To find which of 9 crystals of space group R3m reaches an elastic constant C12 of 38.1 GPa to within 2.0 GPa, candidates were calculated in turn using PBE+D3 as implemented in SIESTA 5.4.2. The mean nearest-neighbour distance of each candidate is known from earlier calculations and is listed in the following table.

```
candidate  mean nearest-neighbour distance (Å)
MgSnN2                                   2.075
MgHgS2                                   2.483
MgGeN2                                   1.902
Sb2TeSeS                                 2.899
Al2AsP                                   2.408
Al2PN                                    2.040
NaAgBrCl                                 2.835
Mg2PBr                                   2.512
GaInSe2                                  2.595
```

For crystals of space group R3m, earlier calculations indicate that the elastic constant C12 is mostly lower where the mean nearest-neighbour distance is larger. The search made use of this.

1. The first candidate is GaInSe2, whose elastic constant C12 comes out as 23.5 GPa.
2. This is too low, so a crystal with a smaller mean nearest-neighbour distance is taken next: MgHgS2, with a mean nearest-neighbour distance of 2.483 Å. It gives 50.9 GPa.
3. A straight line through the last two results puts the target at a mean nearest-neighbour distance of about 2.535 Å. Of the remaining candidates, Mg2PBr comes closest with 2.512 Å, and it gives 37.9 GPa.

Its result meets the target of 38.1 GPa within the tolerance, which identifies it as the crystal sought.